Search among crystals of space group Cmcm for a given volume per atom

Among 12 crystals of space group Cmcm, we look for one with a volume per atom of 85.89 Å³, to within 3.00 Å³. Candidates are calculated one after another with PBEsol in the unnamed code. Known in advance for every candidate: the mean atomic mass.

| candidate | mean atomic mass (u) |
|---|---|
| ZrGe2 | 78.8 |
| Rb | 85.5 |
| Cs | 132.9 |
| KB3H8 | 6.6 |
| AlWB | 73.9 |
| Cu | 63.5 |
| AlO2 | 19.7 |
| ZrSi | 59.7 |
| H6C2SO2 | 8.6 |
| InSb | 118.3 |
| SrSi | 57.9 |
| HfSi2 | 78.2 |

For crystals of space group Cmcm, earlier results indicate that the volume per atom is mostly larger where the mean atomic mass is higher. The choice of candidates follows this trend.

KB3H8 is calculated first and gives 9.49 Å³.

Too low, so a higher mean atomic mass is chosen: Rb, at 85.5 u. Result: 86.55 Å³.

The tolerance is met, and the search ends with this crystal.